## Selecting a crystal with a prescribed maximum gap near the Fermi level from antimony-doped crystals that contain nitrogen

To find a maximum gap near the Fermi level of 1.3 eV within 0.1 eV among 10 antimony-doped crystals that contain nitrogen, the candidates are calculated one by one with PBEsol in Quantum ESPRESSO.

For each candidate, the change in volume per atom is known from earlier calculations and is given below.

```
candidate  crystal structure                                                              defect  change in volume (%)
SiGe5N8                   Pm                                          Sb-doped, cell of 28 atoms                   2.4
SiN2                    Pa-3                                          Sb-doped, cell of 24 atoms                   7.6
MgGeN2                  P3m1  Sb-doped, +2% biaxial strain in the (0001) plane, cell of 36 atoms                   0.7
Si3Ge3N8                Imm2                                          Sb-doped, cell of 28 atoms                   3.7
NaPN2                  I-42d                                          Sb-doped, cell of 32 atoms                   5.0
Ge3N4                  I-43d                                          Sb-doped, cell of 28 atoms                   3.6
CaGeN2                 I-42d                                          Sb-doped, cell of 32 atoms                   3.6
Si3N4                   P31c                                          Sb-doped, cell of 28 atoms                   4.8
Si2SnN4               P2_1/m                                          Sb-doped, cell of 28 atoms                   4.4
Ge2SiN4                I-42d                                          Sb-doped, cell of 28 atoms                   3.3
```

Within antimony-doped crystals that contain nitrogen, earlier results link a larger change in volume per atom to a larger maximum gap near the Fermi level in most cases. The candidates are chosen accordingly.

1. First, Sb-doped MgGeN2 is calculated, giving a maximum gap near the Fermi level of 0.2 eV.
2. To raise the value, the next candidate is Sb-doped Ge2SiN4, with a larger change in volume per atom of 3.3 %. Its result is 1.4 eV.

This is the crystal that was looked for, and the search ends.